### A prescribed volume per atom for SnPb2Se3 (P-3m1) and the pressure required to reach it

Calculations with MACE-MPA-0, performed with MACE, are used to establish at which pressure the volume per atom of SnPb2Se3 (P-3m1) comes to 28.79 Å³ within 0.10 Å³. The settings open to calculation are restricted to 0, 1, 2, 3 and 4 GPa.

The search is begun at 4 GPa, where 27.25 Å³ is obtained. The value obtained so far is too low. Since pressure lowers the volume per atom, the next run is made at 2 GPa, which gives 28.18 Å³. If the last two runs are joined by a straight line, the target is reached at about 0.7 GPa. The nearest setting that can be used is 1 GPa, where the value is 28.73 Å³. This is within the tolerance, and the search ends.